We sought the strain along [001] under uniaxial stress at which the mean nearest-neighbour distance of BaZr2PbO6 (P4/mmm) reaches 2.2541 Å, within 0.0004 Å, using PET-OMAD-S calculations in UPET 0.3.1. Runs can be carried out only at -1.6, -0.8, 0, +0.8 and +1.6 %, with no intermediate settings.

We began at 0 %, which yields 2.2478 Å. So far the value is too low. It is known that stretching a crystal usually moves its atoms apart, and the search therefore continues with +1.6 %, for which we obtain 2.2540 Å. This value is within the tolerance, so the search ends after two runs.